The task is to find the pressure at which RuAs2 (Pnnm) has a lattice parameter c of 2.999 Å, to within 0.005 Å. The lattice parameter c is calculated with r2SCAN in VASP. The available settings are 0, 4, 8 and 16 GPa, and no other values can be run.

At 4 GPa, the first calculation gives 2.970 Å. The value so far is too low. Since pressure usually shortens the lattice parameters, the next setting to try is 0 GPa, which gives 3.002 Å. The search is therefore complete after two runs, with the result within the tolerance.